In-plane stress of NbReWMoS8 (Pmm2) as a function of biaxial strain in the (010) plane

The target is an in-plane stress of -2.32 GPa for NbReWMoS8 (Pmm2), within 0.50 GPa. To find the biaxial strain in the (010) plane that gives it, runs with PBE+D3(BJ) in VASP 6.6.1 were made. Runs are restricted to -2, -1, +1 and +2 %, and no intermediate settings can be computed.

With the first setting, -2 %, the value is -4.85 GPa. So far the value is too low. Since more stretching needs more tensile stress, the next setting lies on the side that corrects this, and +1 % gives 2.27 GPa.

From a linear estimate through the last two runs, the target lies at about -0.9 %. The closest setting, -1 %, gives -2.35 GPa. With this, the search is complete after three runs.

All runs described above are listed below in the order in which they were made.

```
strain (%)	in-plane stress (GPa)
-2	-4.85
1	2.27
-1	-2.35
```